Tuning the volume per atom of LaFeAsO (P4/nmm) by pressure

The aim was to find the pressure at which the volume per atom of LaFeAsO (P4/nmm) reached 15.44 Å³, within 0.10 Å³. This was done with SCAN calculations in VASP. Runs were possible at 0, 4, 8, 12 and 16 GPa and at no intermediate or further settings.

The first run, at 4 GPa, gave 16.37 Å³.

The result up to this point had been too high. As pressure lowers the volume per atom, 12 GPa lay on the side that should correct this, and it gave 15.44 Å³.

That value was close enough to 15.44 Å³, and no further runs were made. In total the search took two runs.